# Finding the pressure that gives MoSi2 (I4/mmm) a chosen lattice parameter c

We want the pressure that brings the lattice parameter c of MoSi2 (I4/mmm) to 7.753 Å, to within 0.005 Å. Calculations with r2SCAN in GPAW 26.7.0 are used to find it. Only the settings 0, 4, 8 and 12 GPa can be used for runs.

At 0 GPa, the first calculation gives 7.828 Å. The next run uses 8 GPa. It was chosen because the value so far is too high and because pressure usually shortens the lattice parameters. The result is 7.753 Å. This meets the target within the tolerance, and the search is complete after two runs.